**On the pressure required for a given lattice parameter c of Ga6InAs7 (R3m)**

The aim was a lattice parameter c of 68.803 Å for Ga6InAs7 (R3m), to within 0.100 Å, by adjusting the pressure. The calculations used GFN1-xTB in tblite. No settings other than 0, 2, 4, 6 and 8 GPa can be used for the runs.

At 0 GPa, the calculation gives 70.147 Å. Because pressure usually shortens the lattice parameters, and the current value is too high, the appropriate next step is 2 GPa. The run there gives 69.445 Å. Drawing a straight line through the two most recent points puts the target near 3.8 GPa, so the next run is at 4 GPa, the closest setting available, and it yields 68.863 Å. That is close enough to the target of 68.803 Å, and the search concludes after three runs.